The strain along [100] under uniaxial stress at which the volume per atom of GeSn (Pmma) attains 28.557 Å³, within 0.020 Å³, was located by means of PET-OMAD-S calculations in UPET. Runs are available at -1.6, -0.8, 0, +0.8 and +1.6 % and at no other settings.

We began at +0.8 %, which yielded 28.655 Å³.

The current result was too high, and given that stretching a crystal usually gives it more volume, the appropriate next setting was 0 %. This run returned 28.556 Å³.

The result is within the tolerance, and no further runs were needed. In total the search took two runs.